In this exercise, the strain along [001] under uniaxial stress is varied until the volume per atom of ZnCd2Te3 (Imm2) lies within 0.01 Å³ of 32.04 Å³. The volume per atom is calculated with PBEsol in the unnamed code. Keep in mind that calculations are possible at -0.75, 0, +0.75 and +1.5 % only.

The first run, at −0.75 %, gives 31.88 Å³. So far the result is too low, and it is known that stretching a crystal usually gives it more volume. The search therefore continues with 0 % and obtains 31.93 Å³. Next, a linear estimate from the last two runs gives about +1.65 %, so the run is made at +1.5 %. It gives 32.04 Å³. The target of 32.04 Å³ is now met within the tolerance, and the search is complete.